For NbCu3S4 (P-43m), the share of S replaced by Se giving an electronic permittivity of 6.7 within 0.1 is sought through PBEsol calculations in VASP. The accessible settings are limited to 0, 25, 50, 75 and 100 %.

A first calculation at 75 % returns 7.6. The value exceeds the target. Since a single run gives no direction, we try 50 % next, obtaining 7.3.

Since the previous step did not go far enough, 25 % is tried and returns 7.0. The last step went the right way but not far enough, so 0 % is next. It gives 6.7. Since this matches the target of 6.7 within the tolerance, no further runs are needed.